For MgSc2C2 (P-6m2), the biaxial strain in the (0001) plane was sought at which the in-plane stress equals -2.37 GPa, within 0.20 GPa. The answer was obtained from PBE calculations in GPAW. Only -1, -0.5, +0.5 and +1 % are available as settings for these runs.

A value of -1.21 GPa was obtained from the first run, at -0.5 %. So far the value is too high. The next setting, -1 %, was picked on the side indicated by the fact that more stretching needs more tensile stress, and it gave -2.46 GPa. This agrees with the target of -2.37 GPa within the tolerance. In total, two runs were made. From interpolation between the runs, about -0.964 % would be needed for exactly -2.37 GPa.